We searched 11 crystals of space group P2_1 that contain silicon for a formation energy of −0.357 eV/atom within 0.070 eV/atom, running r2SCAN in VASP on one candidate at a time. Earlier calculations had given the mean nearest-neighbour distance for every candidate, as listed below.

| candidate | mean nearest-neighbour distance (Å) |
|---|---|
| SiP2C | 1.871 |
| NiPdSi2 | 2.395 |
| CrMoSi2 | 2.363 |
| SiGeN2O | 1.692 |
| SiCO4 | 1.413 |
| SiGeAs2O | 1.971 |
| CoPtSi2 | 2.340 |
| SiGeP2O | 1.917 |
| CoPdSi2 | 2.380 |
| SiGeSn2O8 | 1.871 |
| Pt4Si3Ge | 2.411 |

Among crystals of space group P2_1 that contain silicon, earlier results had shown that the formation energy was mostly higher where the mean nearest-neighbour distance was larger. We used this to pick candidates.

For the first candidate, SiGeAs2O, the formation energy came out as −0.598 eV/atom. Since the result was too low, we chose CoPtSi2, with a larger mean nearest-neighbour distance of 2.340 Å. It gave −0.348 eV/atom. CoPtSi2 met the target with −0.348 eV/atom, after two runs.